Question: at which biaxial strain in the (001) plane does the density of TaNb2C3 (Immm) reach 9.871 g/cm³, within 0.010 g/cm³? Calculations with PBE in VASP answer it. Runs are possible only at the following settings: 0, +0.5, +1 and +1.5 %.

First run: 0 %, giving 9.907 g/cm³.
So far the value is too high, and stretching a crystal usually lowers its density. Hence the next run uses +0.5 %. Result: 9.838 g/cm³.
No setting meets the target. 0 % and +0.5 % are neighbours whose results bracket 9.871 g/cm³, but neither lies within the tolerance. The closer is +0.5 %, with 9.838 g/cm³. A straight line between the two reaches 9.871 g/cm³ at about +0.26 %.